## A target minimum direct gap among crystals of space group I4/mmm that contain oxygen

The search covers 12 crystals of space group I4/mmm that contain oxygen, looking for a minimum direct gap of 0.950 eV give or take 0.070 eV. Each candidate is calculated in turn, with LDA in CP2K.

From earlier calculations, the candidates have the following values of mean nearest-neighbour distance.

```
candidate     mean nearest-neighbour distance (Å)
Ca4Bi2O                                    2.6513
Ca4Sb2O                                    2.6258
La2Ti3Ag2O10                               1.9796
Bi2SeO2                                    2.5013
Ca5S4O                                     2.6002
CsAgO                                      2.3194
Zr2N2O                                     2.0202
CaO2                                       1.7895
Cd2SiO4                                    1.9163
Mg2ZnO3                                    2.0970
Sc2SeO2                                    2.2467
Ca4P2O                                     2.4889
```

Earlier results suggest a rule for crystals of space group I4/mmm that contain oxygen. Those with a larger mean nearest-neighbour distance mostly show a smaller minimum direct gap, and the next candidate is picked accordingly.

The search starts with Mg2ZnO3, whose minimum direct gap comes out at 3.439 eV. Above the target, so the search moves to a larger mean nearest-neighbour distance. Ca4Bi2O, with 2.6513 Å, gives 0.971 eV. That result meets the target of 0.950 eV, and the search stops after two runs.